At what biaxial strain in the (001) plane does MgZnSi2N4 (Pc) arrive at a band gap of 3.30 eV, give or take 0.01 eV? The search below answers this with PBE calculations in VASP 6.6.1. Because runs can only be performed at -1, 0, +1 and +2 %, the question comes down to choosing among these settings.

To begin with, a run at 0 % gives 3.37 eV.

The result lies above the target. To find out which way to go, a second run is made at -1 %, and it gives 3.42 eV.

On a linear estimate, the target lies at about +1.4 %. The nearest setting that can be used is +1 %, and it gives 3.30 eV.

That falls inside the tolerance, which brings the search to a close.